Question: for which biaxial strain in the (001) plane is the volume per atom of FeCu2SiTe4 (Fmm2) equal to 26.951 Å³, within 0.010 Å³? I settle it with calculations at the SevenNet-0 level in SevenNet 0.13.0. For the calculations, I am limited to -0.8, 0, +0.8 and +1.6 %.

My first calculation is at 0 %, and the result is 26.871 Å³. The result is too low. I know that stretching a crystal usually gives it more volume, so the next setting is +1.6 %. It gives 27.023 Å³. I draw a straight line through the last two results. It meets the target near +0.84 %, so I run at +0.8 %, the closest setting, and get 26.952 Å³. The result lies within the tolerance, and I end the search.

All runs from the steps above are listed below in the order I made them.

| strain (%) | volume per atom (Å³) |
|---|---|
| 0 | 26.871 |
| 1.6 | 27.023 |
| 0.8 | 26.952 |